Search over share of Pb replaced by Sn for a prescribed lattice parameter c in Pb3SeS2 (I4/mmm)

Target: a lattice parameter c of 17.732 Å (tolerance 0.030 Å) for Pb3SeS2 (I4/mmm), adjusted through the share of Pb replaced by Sn. Method: MACE-MPA-0, MACE. Calculations are available only at 0, 16.7, 66.7 and 100 %.

The search starts at 66.7 %, with a result of 17.945 Å. As the value is above the target and its dependence on the setting is not yet known, a further run was made at 100 %, yielding 17.750 Å. With this result inside the tolerance, the search is complete. It required two runs.